Among 11 crystals of space group P3m1, one with an elastic constant C12 of 51.68 GPa (within 4.00 GPa) is sought. Candidates are calculated one after the other with SevenNet-0 in SevenNet. From earlier calculations, volume per atom is available for every candidate and is given in the table below.

| candidate | volume per atom (Å³) |
|---|---|
| In2NiAgPd | 18.517 |
| Mg3Se2S | 25.670 |
| CoNiIrSi6 | 13.958 |
| ZrNb2Mn8Al | 13.325 |
| Si4GeSnC4 | 13.415 |
| FeCo4Ni | 10.878 |
| TiAl2CoNi2 | 12.235 |
| Hf2AlCu | 18.491 |
| FeCo2Ni | 10.348 |
| Al2In2Sb2PN | 25.400 |
| SiC | 10.496 |

Among crystals of space group P3m1, elastic constant C12 mostly falls as volume per atom rises according to earlier results. This trend was used to pick the next candidate.

1. A first calculation for FeCo4Ni yields 95.96 GPa.
2. To bring the result down, Hf2AlCu was tried, having a larger volume per atom of 18.491 Å³. It gives 76.68 GPa.
3. The value is too high. A candidate with a larger volume per atom, In2NiAgPd at 18.517 Å³, was calculated next and yields 84.80 GPa.
4. The result for In2NiAgPd moved away from the target, against the rule of thumb, so volume per atom is evidently not all that matters. The search is continued. As the result is above the target, Al2In2Sb2PN was chosen next for its larger volume per atom (25.400 Å³). This gives 50.71 GPa.

With the target of 51.68 GPa matched within tolerance, the search ends at this crystal after four runs.